### Crystals of space group P-4m2: locating a crystal with a prescribed maximum zone-centre phonon frequency without LO shift

From 12 crystals of space group P-4m2, a crystal with a maximum zone-centre phonon frequency without LO shift of 369.0 cm⁻¹, within 9.0 cm⁻¹, was sought. Each candidate was calculated individually with PBE+D4 in CP2K. The table below lists the mean atomic mass, known in advance for each candidate.

| candidate | mean atomic mass (u) |
|---|---|
| GaAlSb2 | 85.1 |
| CuHgBr2 | 106.0 |
| GaAlAs2 | 61.6 |
| B2SbAs | 54.6 |
| CuAgCl2 | 60.6 |
| CuAuBr2 | 105.1 |
| HgZnTe2 | 130.3 |
| Ga4BiSb3 | 106.6 |
| In2SbP | 95.6 |
| Al2SbAs | 62.7 |
| ZnHgS2 | 82.5 |
| Al4BiSb3 | 85.3 |

Earlier results for crystals of space group P-4m2 had shown a tendency for those with a higher mean atomic mass to have a lower maximum zone-centre phonon frequency without LO shift, and the search made use of this.

The search began with CuAuBr2, which gave 159.2 cm⁻¹.

The result was too low, so a crystal with a lower mean atomic mass was chosen next: Al2SbAs, with a mean atomic mass of 62.7 u. It gave 364.1 cm⁻¹.

With this result, the crystal that was looked for had been found.